This entry looks for a mean nearest-neighbour distance of 1.791 Å, to within 0.020 Å, among 10 crystals that contain tantalum, calculating one candidate at a time with r2SCAN in the unnamed plane-wave code. Known mean atomic mass for all candidates:

```
candidate          structure  mean atomic mass (u)
TaNb3N4                 Pmm2                    64
HfTaNbC3                Imm2                    81
LiTaCu2Se4             P-42m                    79
NaTaO3      cubic perovskite                    50
HfTa3C4                Pm-3m                    96
TaNb5                  F-43m                   108
TaVO5                   I4mm                    45
TiTaSi2                 R-3m                    71
Ta2W3                   R-3m                   183
BaTaO3      cubic perovskite                    73
```

Previous data on crystals that contain tantalum link a higher mean atomic mass to a larger mean nearest-neighbour distance in most cases, and that steers which candidate comes next.

1. Starting with HfTaNbC3, the result is 2.248 Å.
2. Above target, so the next pick is TaVO5, whose mean atomic mass, 45 u, is lower. Result: 1.797 Å.

That matches the target within tolerance, and the search ends with this crystal.